Search over biaxial strain in the (001) plane for Ti3WSi3Ge (Pm). Target density: 6.60 g/cm³ ± 0.01 g/cm³. Method PBE, program VASP 6.6.1. We can compute at -1.2, 0, +1.2 and +2.4 %, and at no setting in between.

At -1.2 % the result is 6.70 g/cm³. Current result: too high. Because stretching a crystal usually lowers its density, 0 % is the setting to try next. The run gives 6.59 g/cm³. That meets the target of 6.60 g/cm³ within tolerance. Search closed after two runs.